Finding a target change in volume per atom among point defects in crystals that contain tungsten

Among 11 point defects in crystals that contain tungsten, one with a change in volume per atom of 4.30 %, within 0.10 %, was sought. Each candidate was calculated in turn with PET-OMat-S+D3(BJ) in UPET.

Before the search, the distance to the site's neighbours of each candidate was already known from earlier calculations:

| candidate | crystal structure | defect | mean distance to neighbours (Å) |
|---|---|---|---|
| WMoTeS3 | P3m1 | 16.7% Bi | 2.96 |
| WMo3Se5S3 | P3m1 | As-doped, cell of 36 atoms | 2.56 |
| W4Te3Se5 | P3m1 | Bi-doped, cell of 36 atoms | 2.85 |
| W2Mo2TeSe7 | Cm | As-doped, cell of 48 atoms | 2.57 |
| WMo3Se4S4 | P3m1 | Cr-doped, cell of 36 atoms | 2.43 |
| WMo3Se2S6 | Pm | 8.33% Bi | 2.86 |
| WSe2 | P6_3/mmc | As-doped, +2.4% biaxial strain in the (0001) plane, cell of 24 atoms | 2.57 |
| W2Mo2Se5S3 | P3m1 | Bi-doped, cell of 36 atoms | 2.82 |
| WTeSe | P3m1 | V-doped, cell of 36 atoms | 2.51 |
| WTeS | P-3m1 | As-doped, −2.25% biaxial strain in the (0001) plane, cell of 24 atoms | 2.58 |
| W2Se3S | Cm | 25% Nb | 2.55 |

Earlier results for point defects in crystals that contain tungsten showed that those with a larger distance to the site's neighbours mostly had a larger change in volume per atom. This guided the choice of candidates. The search began with As-doped WMo3Se5S3, whose change in volume per atom came out as -0.05 %. The result was below the target, and the next candidate was chosen with a larger distance to the site's neighbours. This was WMoTeS3 with 16.7% Bi (2.96 Å), which gave 4.23 %. This was the crystal that had been looked for, and the search ended after two runs.